Calculations with PET-OMat-S in UPET were used to find the strain along [010] under uniaxial stress at which CoB (Pnma) has a mean nearest-neighbour distance of 1.9548 Å, within 0.0007 Å. Only -2.4, -1.2, 0, +1.2 and +2.4 % are available as settings for these runs.

A first run was made at 0 % and gave 1.9614 Å.

So far the value is too high. The next setting, -2.4 %, was picked on the side indicated by the fact that stretching a crystal usually moves its atoms apart, and it gave 1.9546 Å.

The tolerance is met by this value, so the search was concluded.

By interpolation between the runs, exactly 1.9548 Å would be reached at about -2.33 %.